The question is at which biaxial strain in the (100) plane the mean nearest-neighbour distance of Th3Si2 (P4/mbm) reaches 2.8084 Å, within 0.0020 Å. I answered it with PBEsol calculations in the unnamed code. The available settings for runs are -2, -1, 0, +1 and +2 %, and no others.

The first setting is 0 %. The result is 2.8359 Å.

The value so far is too high. Since stretching a crystal usually moves its atoms apart, the next run was -1 %, which gave 2.8217 Å.

The last two runs give a linear estimate of about -1.9 %. The next run is at -2 %, the nearest setting, and gives 2.8079 Å.

That is close enough to 2.8084 Å, so no further runs are needed.